Target: a mean nearest-neighbour distance of 1.96 Å for Al3GaO6 (R3), with a tolerance of 0.01 Å. We vary the share of Al replaced by Sc and calculate each case with SevenNet-l3i5 in SevenNet 0.13.0. Any run has to use one of 0, 33.3, 66.7 and 100 %. Settings in between are not available.

Run one, at 0 %: 1.89 Å.

The first run used a setting at the end of the range. Its result was too low. Only settings on one side remain. The next run uses 66.7 %. It gives 1.96 Å.

This is close enough to 1.96 Å, within the tolerance. The search ends after two runs.